Selecting from crystals that contain vanadium by volume per atom

With rev-vdW-DF2 in VASP 6.6.1, the volume per atom of 10 crystals that contain vanadium is calculated in turn to find one within 0.5 Å³ of 25.2 Å³.

For all candidates the mean atomic mass is known beforehand:

```
candidate	mean atomic mass (u)
Zr2HfVTe8 (P3m1)	119.4
VReS4 (P-6m2)	60.9
VBiCl (P3m1)	98.5
VSi3C4 (P3m1)	22.9
HfTiVTe2S4 (Cm)	73.4
V2WMoS8 (P-6m2)	53.2
VWMo2S8 (Pmm2)	56.9
V2WMoTe8 (Pmm2)	116.9
VWMo2O8 (Pmm2)	46.2
VMoSe4 (P-6m2)	77.1
```

Among crystals that contain vanadium, a higher mean atomic mass mostly goes with a larger volume per atom, according to earlier results. The search uses this.

1. The first candidate is VWMo2S8, with a volume per atom of 17.6 Å³.
2. Too low. Moving to a higher mean atomic mass, the next candidate is VBiCl (98.5 u), which yields 22.5 Å³.
3. The value is too low, so V2WMoTe8 is tried next for its higher mean atomic mass of 116.9 u. It gives 24.9 Å³.

Being close enough to 25.2 Å³, this crystal ends the search.